Searching crystals that contain zinc for a target electronic permittivity

We search 13 crystals that contain zinc for an electronic permittivity of 7.78, with a tolerance of 0.20. Candidates are calculated one by one using PBEsol in VASP.

Known values of the band gap from earlier calculations are given for all candidates in the table below.

| candidate | structure | band gap (eV) |
|---|---|---|
| CaZnO2 | R3m | 1.53 |
| ZnS | NiAs type | 0.27 |
| ZnBeTeSe | Pmm2 | 1.41 |
| Rb2MgZnF6 | P4/mmm | 4.43 |
| MgZnTe2 | P-4m2 | 1.53 |
| Li2Zn3Te4 | P-43m | 1.37 |
| Mg5ZnS6 | C2/m | 1.81 |
| Mg2ZnCdTe4 | P-4m2 | 1.45 |
| Zn2CdBr4F2 | I4/mmm | 1.43 |
| ZnCdC2N4 | R-3m | 2.13 |
| ZnSiO3 | Amm2 | 2.84 |
| MgZnGa4O8 | F-43m | 2.80 |
| CaZn2SeS2 | Imm2 | 1.80 |

Among crystals that contain zinc, a larger band gap has mostly gone with a lower electronic permittivity in earlier results. The search uses this to choose candidates.

First we calculate ZnCdC2N4: the electronic permittivity is 4.77. The value is too low. Li2Zn3Te4, with a smaller band gap of 1.37 eV, comes next and gives 7.90. With this result the target of 7.78 is met, and the search among the crystals is complete.